A crystal is sought among 11 crystals of space group P4/mmm that contain iodine whose band gap lies within 0.100 eV of 3.465 eV. The candidates are calculated in turn with PBEsol, run in SIESTA 5.4.2. Earlier calculations give the following values of formation energy for the candidates.

| candidate | formation energy (eV/atom) |
|---|---|
| Cs2Sn2IBr4Cl | -1.56 |
| CsSnIBr2 | -1.49 |
| BaNa4S2I2 | -1.45 |
| CsNaICl | -1.74 |
| CsCuICl | -0.64 |
| RbAg3IBrCl2 | -0.71 |
| CsRbCa2I6 | -1.92 |
| CsRbGe2I6 | -1.15 |
| NaSnIBr2 | -1.08 |
| CsRbPb2I6 | -1.27 |
| CsRbSr2I6 | -1.95 |

For crystals of space group P4/mmm that contain iodine, earlier results suggest that a higher formation energy usually comes with a smaller band gap, so the choice follows that trend.

1. First, Cs2Sn2IBr4Cl is calculated, with a band gap of 0.188 eV.
2. The value is too low. Moving to a lower formation energy, we calculate CsRbSr2I6, whose formation energy is -1.95 eV/atom, and obtain 3.535 eV.

The search ends here after two runs: this crystal meets the target.